**Finding the share of Sc replaced by In that gives ScN (rock salt) a target shear modulus**

The target here is a shear modulus of 169.3 GPa for ScN (rock salt), accepted within 3.0 GPa. Runs at different values of the share of Sc replaced by In are calculated with r2SCAN in VASP 6.6.1 until one meets it. No run can be made at settings other than 0, 25, 50, 75 and 100 %.

Starting at 100 %, the calculation returns 109.4 GPa. With the first run at the edge of the available settings already too low, the search can only continue in one direction. It proceeds to 50 %, where the result is 126.2 GPa. The direction was right, and the next run goes further along it, to 0 %. The result there is 168.4 GPa. This value matches 169.3 GPa within the tolerance, which ends the search.